Bismuth-doped crystals screened for a given substitution energy

The task was to find which of 11 bismuth-doped crystals had a substitution energy of 1.2 eV, within 0.2 eV. The substitution energy was calculated with SevenNet-0 in SevenNet 0.13.0 for one candidate at a time. We started from the change in volume per atom of the candidates, which earlier calculations had already provided, as given below.

| candidate | crystal structure | defect | change in volume (%) |
|---|---|---|---|
| ZnHgTeSe | Pmm2 | Bi-doped, cell of 32 atoms | 0.29 |
| PtGe2 | Pnnm | Bi-doped, cell of 24 atoms | 2.91 |
| SiC | wurtzite | Bi-doped, cell of 36 atoms | 4.01 |
| Ga5As3P2 | R3m | Bi-doped, cell of 40 atoms | 1.40 |
| NiSi2 | fluorite | Bi-doped, cell of 24 atoms | 4.16 |
| ZrHf2TiO8 | I-4 | Bi-doped, cell of 24 atoms | 4.89 |
| UOs2Si2 | I4/mmm | Bi-doped, cell of 40 atoms | 2.50 |
| Mg4ZnHgSe2S4 | Cm | Bi-doped, cell of 24 atoms | 4.33 |
| Cd2SnO4 | Pbam | Bi-doped, cell of 28 atoms | 2.26 |
| Si5Ge4C | R3m | Bi-doped, cell of 30 atoms | 3.40 |
| Zn3TeSeS | P3m1 | Bi-doped, cell of 36 atoms | 2.98 |

Previous results for bismuth-doped crystals pointed to a higher substitution energy in those with a larger change in volume per atom, and this served as the guide for the search.

The search began with Bi-doped Zn3TeSeS. Its substitution energy was calculated as 2.2 eV. That was too high, so a crystal with a smaller change in volume per atom came next: Bi-doped UOs2Si2, whose change in volume per atom was 2.50 %. It gave 3.0 eV. Against expectation from the rule of thumb, the value for Bi-doped UOs2Si2 moved away from the target, so other factors besides change in volume per atom played a part. The search was continued. Because the last result was too high, Bi-doped Ga5As3P2, with a smaller change in volume per atom of 1.40 %, was calculated next and gave 1.1 eV. That result matched 1.2 eV within the tolerance, so the search stopped after three runs.